Finding the biaxial strain in the (001) plane at which GaBAs2 (P-4m2) reaches a given band gap

The problem is to find the biaxial strain in the (001) plane at which the band gap of GaBAs2 (P-4m2) reaches 0.158 eV, within 0.030 eV. Calculations with PBEsol in Quantum ESPRESSO are used to answer it. Calculations are available only at the following settings: -2.4, -1.2, 0, +1.2 and +2.4 %.

At 0 %, the initial run gives 0.320 eV. The value exceeds the target, but one run does not tell us which way to proceed. We therefore try -2.4 %, which gives 0.000 eV. A linear estimate from the last two results places the target near -1.2 %. We therefore run at -1.2 %, the nearest setting available, and obtain 0.146 eV. This agrees with the target within the tolerance, and the search concludes.